**Setting the mean nearest-neighbour distance of Al2GaAs2P (P3m1) by pressure**

Task: find the pressure at which the mean nearest-neighbour distance of Al2GaAs2P (P3m1) reaches 2.4107 Å, within 0.0009 Å. Calculations use r2SCAN in GPAW. We can run at 0, 0.5, 1 and 2 GPa and at no other setting.

We begin at 0 GPa and get 2.4159 Å. The value so far is too high. Since pressure usually brings the atoms closer together, the next setting is 1 GPa. It gives 2.4064 Å.

By a straight line through the last two results, the target lies at about 0.55 GPa. Closest setting: 0.5 GPa. It gives 2.4111 Å. This is within the tolerance. The search ends after three runs.